We sought, among 12 crystals that contain aluminium, a crystal with a mean nearest-neighbour distance of 2.014 Å to within 0.030 Å. Candidates were calculated one after another with PBEsol using VASP. The candidates and their previously known mean atomic mass are as follows.

| candidate | structure | mean atomic mass (u) |
|---|---|---|
| Sr2Li2AlSn | P6_3mc | 56 |
| Al3GaSbAs3 | Amm2 | 62 |
| Al2GaInSb4 | Pm | 91 |
| TaNbAl2 | Heusler | 82 |
| TiNb3Al4Ru8 | R-3m | 78 |
| Al4Ni3Cu | P4/mmm | 43 |
| Al2TlAsC | P4mm | 69 |
| Al2In5N7 | C2 | 52 |
| LiAlC | P6_3/mmc | 15 |
| Nb4AlC3 | P6_3/mmc | 54 |
| Sc2AlBiO6 | P-6m2 | 42 |
| AlGaIn2Sb4 | P3m1 | 102 |

Among crystals that contain aluminium, a higher mean atomic mass has mostly been found together with a larger mean nearest-neighbour distance in earlier results, and the selection of candidates was guided accordingly.

1. The first candidate, Nb4AlC3, gives a mean nearest-neighbour distance of 2.267 Å.
2. As the result exceeds the target, we turned to a crystal with a lower mean atomic mass, namely Sc2AlBiO6 (42 u), which yields 2.036 Å.

This agrees with the target of 2.014 Å within the tolerance, so this crystal is the one sought, identified after two runs.